# Identification of a crystal with a prescribed Fermi velocity among crystals of space group R-3m

Which of 11 crystals of space group R-3m has a Fermi velocity of 3.84 ×10⁵ m/s, to within 0.09 ×10⁵ m/s, is determined by calculating one candidate after another with r2SCAN in VASP. The following table lists the mean nearest-neighbour distance of the candidates as determined in earlier calculations.

```
candidate  mean nearest-neighbour distance (Å)
Ag                                       2.902
W2SiC                                    2.280
TaRu                                     2.706
Ta2AlC                                   2.354
HgZnTe2                                  2.913
HfAlC2                                   2.225
V2N                                      1.992
TaVC2                                    2.147
In2TeO                                   2.678
HfMoC2                                   2.227
CuIr                                     2.621
```

In earlier results for crystals of space group R-3m, the mean nearest-neighbour distance and the Fermi velocity mostly increase together. This relation, limited to crystals of space group R-3m, served as a guide in the search.

The calculation for TaRu, chosen as the first candidate, gives 5.01 ×10⁵ m/s. A crystal with a smaller mean nearest-neighbour distance is required because the result lies above the target. CuIr, with a mean nearest-neighbour distance of 2.621 Å, is calculated next and gives 3.80 ×10⁵ m/s. As this value lies within the tolerance of the target, the search among the crystals was concluded with this candidate.